## Worked example: which of the crystals that contain selenium has the wanted transverse speed of sound

Problem: which of 11 crystals that contain selenium has a transverse speed of sound of 1.560 km/s, within 0.070 km/s? We calculate the transverse speed of sound one candidate at a time, with LDA in Quantum ESPRESSO. We already have the mean atomic mass for each crystal. It is shown in the table.

| candidate | mean atomic mass (u) |
|---|---|
| Ca2SeS (P4/mmm) | 48 |
| Cd2TeSe (P3m1) | 108 |
| Zn2TeSe (P3m1) | 84 |
| BeCd2Te2Se (P3m1) | 95 |
| ZnAlGaSe4 (I-4) | 68 |
| Hg2SeS (P3m1) | 128 |
| Ba3PbSe4 (Pm-3m) | 117 |
| SiGeSe2S2 (C2) | 54 |
| CdSe (zinc blende) | 96 |
| Ca4Se3O (Pm-3m) | 52 |
| CaSe (rock salt) | 60 |

For crystals that contain selenium, earlier results link the mean atomic mass to the transverse speed of sound. A higher mean atomic mass mostly comes with a lower transverse speed of sound. The search follows this trend.

1. The first candidate is ZnAlGaSe4. Its transverse speed of sound comes out as 2.370 km/s.
2. Too high. Next comes CdSe, with a higher mean atomic mass of 96 u. It yields 1.673 km/s.
3. We are above the target. We therefore move to a higher mean atomic mass. The candidate Cd2TeSe has 108 u and gives 1.551 km/s.

The value matches the target within the tolerance. This crystal is the one sought, found after three runs.